## The effective electron mass across crystals that contain arsenic and the search for a target value

The study searches 11 crystals that contain arsenic for one with an effective electron mass of 0.30 mₑ, within 0.01 mₑ. We compute the effective electron mass for one candidate after another, using r2SCAN in the unnamed code.

Previous calculations supply the minimum direct gap for each candidate, listed here.

```
candidate	structure	minimum direct gap (eV)
MgSiAs2	I-42d	1.526
B7Sb2As2P3	R3m	1.531
Si3As3N	P6_3/m	1.517
Mg4Cu4AsP3	P-43m	0.868
Ga3As2P	Cmc2_1	1.292
Na4HgAs2	R-3m	1.114
In2AsP	P-4m2	0.524
Al2CuAsSe2	I-4m2	1.148
Al7As6P	R3m	2.547
Al4As2PN	Cm	0.502
MgInAsSe	R3m	1.030
```

Among crystals that contain arsenic, a larger minimum direct gap mostly goes with a larger effective electron mass, according to earlier results. The search uses this to pick the next candidate.

The search starts with Al4As2PN and yields 0.18 mₑ.

Since the value lies below the target, we choose a larger minimum direct gap and calculate Na4HgAs2 (1.114 eV), which gives 0.20 mₑ.

Too low. The next candidate, B7Sb2As2P3, has a larger minimum direct gap (1.531 eV) and yields 0.32 mₑ.

From a linear estimate, the target lies at a minimum direct gap of about 1.461 eV. Among the candidates left, Si3As3N is closest with 1.517 eV, giving 0.30 mₑ.

With this result the search finds its crystal and stops after four runs.